Finding the number of layers at which AuHO2 (Pmn2_1) reaches a target minimum direct gap

The aim here is to find the number of layers at which the minimum direct gap of AuHO2 (Pmn2_1) equals 1.33 eV to within 0.02 eV. The calculations use LDA as implemented in VASP 6.6.1. The geometries had been optimized with rVV10 prior to the calculations reported here. Calculations are available only at 1, 2, 3 and 5 layers.

The initial run is made at 5 layers and gives 1.23 eV. A value that is too low at the extreme setting of the range leaves only one direction open. The search continued with 2 layers and obtained 1.52 eV.

With the target bracketed by 2 layers and 5 layers, the next calculation uses 3 layers, yielding 1.32 eV. This lies within the tolerance, and the search ends after three runs.

For reference, the runs described above are listed below in the sequence in which they were made.

```
layers  minimum direct gap (eV)
5                          1.23
2                          1.52
3                          1.32
```